This search goes through 11 crystals of space group Pm that contain boron to find one whose minimum optical phonon frequency is 98 cm⁻¹, within 6 cm⁻¹. Candidates are run one at a time with PET-OMat-S in UPET. For each candidate, the bulk modulus is already available from earlier calculations. The values are as follows.

| candidate | bulk modulus (GPa) |
|---|---|
| MnFe2CoB4 | 251.46 |
| Fe2Co2BC | 216.26 |
| In3BSb4 | 44.12 |
| In3BP4 | 67.27 |
| AlAuIr3B7 | 214.84 |
| CoNi3B4 | 267.17 |
| MnNiB2P2 | 153.28 |
| FeCo2PdB4 | 265.06 |
| Al2BAsN4 | 178.37 |
| In3BAs4 | 55.37 |
| Fe2CoPtB4 | 263.14 |

The search is guided by a trend seen in earlier results for crystals of space group Pm that contain boron. Those with a higher bulk modulus mostly also have a higher minimum optical phonon frequency.

First up is Al2BAsN4, with a result of 133 cm⁻¹.

The result is above the target. We move to a crystal with a lower bulk modulus, MnNiB2P2 at 153.28 GPa, and obtain 115 cm⁻¹.

That is too high, so the next candidate has a lower bulk modulus: In3BP4, with 67.27 GPa. It gives 41 cm⁻¹.

After three runs, the workflow stops without finding a suitable crystal. The earlier results and the search rule point to a bulk modulus between 67.27 GPa and 153.28 GPa. No candidate left to try lies in that interval, and the nearest value we obtained was 115 cm⁻¹, for MnNiB2P2.